Setting strain along [0001] under uniaxial stress so that MnB2 (P6/mmm) has the wanted maximum atomic spin moment

The aim is to find the strain along [0001] under uniaxial stress at which MnB2 (P6/mmm) has a maximum atomic spin moment of 2.18 μB, to within 0.01 μB. The runs use PBEsol in the unnamed plane-wave code. Only the settings -1.2, 0, +1.2 and +2.4 % are available, so the search is limited to these values.

The search opens with a run at 0 %, which gives 2.13 μB. Since the value is too low and one run cannot tell the direction, we also run at +1.2 %. The result is 2.16 μB. A straight line through the last two runs reaches the target at about +2.0 %. The nearest available setting is +2.4 %, which gives 2.19 μB. This is within the tolerance, so the search ends here.